# Finding the share of Co replaced by Ir at which Co (hcp) reaches a chosen lattice parameter b

The aim here is to find the share of Co replaced by Ir at which the lattice parameter b of Co (hcp) reaches 4.773 Å, within 0.020 Å. This is done with calculations using PBE in VASP 6.6.1. Only a fixed set of settings is available for the runs, namely 0, 25, 50, 75 and 100 %.

Starting at 25 %, the calculated value is 4.446 Å. The result lies below the target, but with only one run it is not clear which way to move. A second run at 50 % gives 4.499 Å. The change went the right way without reaching the target. Going further, to 75 %, gives 4.702 Å. Since the last step was in the right direction but too small, the next run is made at 100 %. The value there is 4.763 Å. The result is within the tolerance, so the search is complete after four runs.